**Picking out one of the crystals of space group I-42d that contain tin by its lattice parameter a**

We search 10 crystals of space group I-42d that contain tin for a lattice parameter a of 5.7444 Å, within 0.0400 Å, calculating one candidate at a time with LDA in CP2K 2026.2.

The mean atomic mass is known for all candidates. The table collects it.

```json
[
  {"candidate": "CdSnAs2", "mean atomic mass (u)": 95.2},
  {"candidate": "SnS2", "mean atomic mass (u)": 60.9},
  {"candidate": "Si2SnC", "mean atomic mass (u)": 46.7},
  {"candidate": "ZnSnAs2", "mean atomic mass (u)": 83.5},
  {"candidate": "SiGe2Sn", "mean atomic mass (u)": 73.0},
  {"candidate": "CdSnSb2", "mean atomic mass (u)": 118.7},
  {"candidate": "ZnSnSb2", "mean atomic mass (u)": 106.9},
  {"candidate": "GeSn2N4", "mean atomic mass (u)": 52.3},
  {"candidate": "ZnSnP2", "mean atomic mass (u)": 61.5},
  {"candidate": "CdSnP2", "mean atomic mass (u)": 73.3}
]
```

Earlier results for crystals of space group I-42d that contain tin show that those with a higher mean atomic mass mostly have a larger lattice parameter a. We use this to guide the choice.

The first candidate is ZnSnAs2. It gives 5.7856 Å. Since the value lies above the target, we move to a lower mean atomic mass and take CdSnP2, at 73.3 u. It yields 5.8389 Å. The value for CdSnP2 departs from the target, against expectation. We keep in mind that the mean atomic mass is only a guide, and go on. We need a lower value, so we choose SiGe2Sn, with a lower mean atomic mass of 73.0 u. Its result is 5.7473 Å. So this is the crystal we want. The search takes three runs in total.